**Setting the ionisation energy of InSb (zinc blende) by means of the thickness of a film with (110) faces**

I searched for the thickness of a film with (110) faces at which the calculated ionisation energy of InSb (zinc blende) equals 4.463 eV within 0.005 eV. All runs used WC in GPAW. I took the structures from an earlier relaxation with PBEsol. Only a fixed set of settings could be run, namely 6.9, 9.2, 11.5 and 13.8 Å.

My first calculation was made at 11.5 Å and gave 4.423 eV. The result lay below the target, and with only one run the direction was unclear. A run at 13.8 Å gave 4.409 eV.

The last step went the wrong way, so I moved to 9.2 Å, on the other side, which gave 4.463 eV. This is within the tolerance, so the search ended there after three runs.